Lu (hcp): strain along [0001] under uniaxial stress required for a given Fermi velocity

The strain along [0001] under uniaxial stress is sought at which the Fermi velocity of Lu (hcp) comes to 3.130 ×10⁵ m/s, within 0.020 ×10⁵ m/s. The Fermi velocity is calculated with PBE in CP2K 2026.2. Runs can be made only at -2, -1, 0, +1 and +2 %.

First run, at 0 %: 3.047 ×10⁵ m/s.

Below the target, with no direction known from a single run. Run 2, at +2 %: 2.879 ×10⁵ m/s.

A straight line through the last two runs reaches the target at about −1.0 %. The nearest available setting is −1 %, which gives 3.136 ×10⁵ m/s.

This is within the tolerance, and the search ends.